At which biaxial strain in the (001) plane does the mean nearest-neighbour distance of La2Sn2O7 (Fd-3m) reach 2.1158 Å, within 0.0020 Å? Calculations with PET-MAD-S 1.6+D3(BJ) in UPET 0.3.1 answer this. The accessible settings are limited to -4.5, -3, -1.5 and 0 %.

First run: 0 %, with 2.1406 Å. With the value too high and given that stretching a crystal usually moves its atoms apart, the next run uses -3 %. It gives 2.1150 Å. This meets the target within the tolerance, and no further runs are needed. Exactly 2.1158 Å lies at about -2.91 %, by interpolation between runs.